Which biaxial strain in the (001) plane gives Ag (C2/m) a density of 9.993 g/cm³? A deviation of up to 0.008 g/cm³ is accepted. The density is calculated with PBE in Quantum ESPRESSO. The available settings are -2.4, -1.2, 0, +1.2 and +2.4 %. No others can be computed.

A first calculation at +1.2 % gives 10.014 g/cm³. Current value: too high. Because stretching a crystal usually lowers its density, we move to +2.4 %. Result: 9.976 g/cm³. The search ends without a match. The target, 9.993 g/cm³, lies between the results for +1.2 % and +2.4 %, and both miss the tolerance. Closest: +2.4 %, giving 9.976 g/cm³. Linear interpolation puts the target near +1.9 %.